Finding the biaxial strain in the (001) plane that gives HfTi3O8 (Pm) a target minimum direct gap

For HfTi3O8 (Pm), we look for the biaxial strain in the (001) plane that gives a minimum direct gap of 2.92 eV within 0.02 eV, using PBEsol calculations in VASP 6.6.1. The setup permits runs at -2, -1, 0, +1 and +2 %. No intermediate or further settings enter the calculation.

Starting at 0 %, we find 3.15 eV. We are above the target and do not yet know the direction, so we probe -2 %. The result is 3.27 eV. The last step goes the wrong way, so we move to +1 %, on the other side. It gives 3.05 eV. A linear estimate from the last two runs places the target near +2.8 %. We run at +2 %, the closest setting available, and obtain 2.91 eV. This lies within the tolerance, and the search ends after four runs.